We search 13 films that contain calcium for a band gap of 1.32 eV within 0.20 eV, calculating each candidate separately with PBEsol in Quantum ESPRESSO.

The following table lists the mean nearest-neighbour distance for each candidate, taken from earlier calculations.

| candidate | crystal structure | film | mean nearest-neighbour distance (Å) |
|---|---|---|---|
| CaZnAg(001) | C2/m | 10.6 Å | 2.7489 |
| Ba2Ca5(100) | C2/m | 13.1 Å | 3.8158 |
| CaHgI2F2(11-20) | R-3m | 7.8 Å | 2.4021 |
| CaMg3Zn2O6(10-10) | – | 10 Å, Ca at the surface | 2.0560 |
| CaPbS2(11-20) | R-3m | 6.1 Å | 2.7880 |
| CaAl2O4(010) | P2_1/m | 7.5 Å | 1.9338 |
| Sr9Ca2(311) | – | 8 Å, Ca at the surface | 3.8789 |
| CaMnSn(100) | P4/nmm | 11.1 Å | 2.8088 |
| Sr2Ca3Si5(001) | – | 10 Å, Sr at the surface | 2.7307 |
| CaZnF4(010) | Cmmm | 14.1 Å | 2.0657 |
| CaMgO4(001) | P2_1/c | 10.3 Å | 1.7251 |
| CaPd2Si2(100) | I4/mmm | 8.3 Å | 2.5167 |
| CaSnO3(0001) | R-3 | 20.3 Å | 2.1033 |

For films that contain calcium, earlier results link a larger mean nearest-neighbour distance to a smaller band gap in most cases, and the choice of the next candidate follows this trend.

The search begins with CaSnO3(0001), which gives 3.03 eV. That is too high, so the next candidate has a larger mean nearest-neighbour distance: CaMnSn(100), at 2.8088 Å. It gives 0.00 eV. The last two results, joined by a straight line, point to a mean nearest-neighbour distance of about 2.5015 Å. Of the candidates left, CaPd2Si2(100) lies closest with 2.5167 Å. It gives 0.00 eV. To raise the value, the next candidate is CaHgI2F2(11-20), with a smaller mean nearest-neighbour distance of 2.4021 Å. It gives 2.23 eV. The results so far and the search rule suggest that the wanted crystal should have a mean nearest-neighbour distance between 2.4021 Å and 2.5167 Å. No untried candidate falls in this range, so the search stops here. Across four runs, the closest value is 2.23 eV, for CaHgI2F2(11-20).